We calculate the distance to the site's neighbours of MgCu5S6 (Cm) with PBE in the unnamed code at several values of the share of Cu replaced by Al until it equals 2.299 Å within 0.001 Å. Runs can be made at 0, 6.67, 10 and 20 % only.

A first run at 20 % yields 2.301 Å. With the extreme setting the value is too high, which leaves settings on one side only. 10 % comes next and gives 2.295 Å. The search ends without a match. The results for 10 % and 20 % enclose 2.299 Å, yet both miss the tolerance, 20 % being closer with 2.301 Å. A straight line gives about 16.7 %.